**Looking for a target mean nearest-neighbour distance among crystals that contain copper**

Which of these 16 crystals that contain copper reaches a mean nearest-neighbour distance of 2.5279 Å (within 0.0300 Å)? We check one candidate after another with PBE calculations in GPAW. For each candidate the mean atomic mass is already available:

| candidate | structure | mean atomic mass (u) |
|---|---|---|
| Al2Cu | I4/mmm | 39.2 |
| ZnNi2Cu | Heusler | 61.6 |
| TiCoCuRu | P4mm | 67.9 |
| YNiCu | Imma | 70.4 |
| CuRu3 | P-6m2 | 91.7 |
| GaCuS2 | P3m1 | 49.3 |
| Fe5CuSe6 | R-3 | 68.0 |
| CuIr | P4/mmm | 127.9 |
| Ca2Mg2CdCuS6 | P31m | 41.4 |
| CdCu3Se2S2 | P3m1 | 65.6 |
| AlInCu2O4 | P-31m | 41.6 |
| NiCu3 | Cmmm | 62.3 |
| AlCu2Mo | F-43m | 62.5 |
| MgCuSn2H6 | Amm2 | 33.1 |
| CuAuGe2 | P-3m1 | 101.4 |
| SrAl2Cu2O6 | I4/mcm | 33.2 |

Among crystals that contain copper, a higher mean atomic mass has mostly gone together with a larger mean nearest-neighbour distance in earlier results, which helps guide the choice here.

First up is CdCu3Se2S2, with a mean nearest-neighbour distance of 2.3420 Å. To bring the value up, we choose a crystal with a higher mean atomic mass, namely YNiCu (70.4 u). The result is 2.7228 Å. That is too high. The next candidate, TiCoCuRu, has a lower mean atomic mass (67.9 u) and gives 2.5515 Å. The result falls inside the tolerance, so this crystal is the one we were after.